For CdSnO3 (R-3), the thickness of a film with (0001) faces was sought at which the electron affinity equals 5.114 eV to within 0.040 eV, using VASP with LDA. Only the settings 4.9, 9.9, 14.8 and 19.7 Å can be used for the runs.

An initial calculation at 19.7 Å resulted in 5.218 eV. The first run was made at the extreme end of the available settings, and its result was too high. Only settings on one side therefore remain, and 14.8 Å was taken next. It gave 5.130 eV. This lies within the tolerance, and the search was completed.